Out of 14 crystals that contain aluminium, we want the one with a band gap of 3.53 eV, within 0.10 eV. Candidates are calculated in turn with PBEsol, using SIESTA 5.4.2. Here is the formation energy of each candidate, as found in earlier calculations.

| candidate | formation energy (eV/atom) |
|---|---|
| AlIn3N4 (Pmmm) | −0.293 |
| LaAlPbO4 (I4mm) | −2.738 |
| Sc2AlB3N6 (P31m) | −1.110 |
| NbAlO4 (I-4m2) | −2.837 |
| AlInO3 (cubic perovskite) | −1.968 |
| Al2Ni2Cu3 (R3m) | −0.112 |
| Al3BiSbP (P3m1) | −0.104 |
| AlW (Cmmm) | 0.000 |
| Ta3AlRu8 (R3m) | 0.013 |
| Al3Ga2InAs6 (P3m1) | −0.345 |
| ScAlN2 (P4/mmm) | −1.789 |
| Al5InAs6 (P3m1) | −0.390 |
| TaAlO4 (Pnc2) | −3.046 |
| TiNbAl4Ru2 (P-4m2) | −0.447 |

Earlier results for crystals that contain aluminium show that those with a higher formation energy mostly have a smaller band gap. We use this to choose the next candidate. The first candidate is Al3Ga2InAs6, and its band gap comes out as 0.42 eV. Below the target, so a lower formation energy is next: TaAlO4 with −3.046 eV/atom. Result: 3.54 eV. That is close enough to 3.53 eV. This crystal is the answer, and the search took two runs.